## In search of the right pressure: the lattice parameter c of K2Li2AsBr (R3m)

Using PBEsol in the unnamed code, I looked for the pressure at which the lattice parameter c of K2Li2AsBr (R3m) equals 25.6084 Å to within 0.0600 Å. Only the following settings could be computed: 0, 0.5, 1 and 2 GPa.

The first calculation, at 2 GPa, comes out at 25.0900 Å.

So far the value was too low. It is well established that pressure usually shortens the lattice parameters, so the next setting to try was 0.5 GPa, and it gave 25.9061 Å.

Fitting a straight line to the last two runs points to about 1.05 GPa. The nearest setting, 1 GPa, gives 25.6041 Å.

This falls within the tolerance, and I stopped there.

The following table collects each of the runs mentioned so far, from first to last.

| pressure (GPa) | c (Å) |
|---|---|
| 2 | 25.0900 |
| 0.5 | 25.9061 |
| 1 | 25.6041 |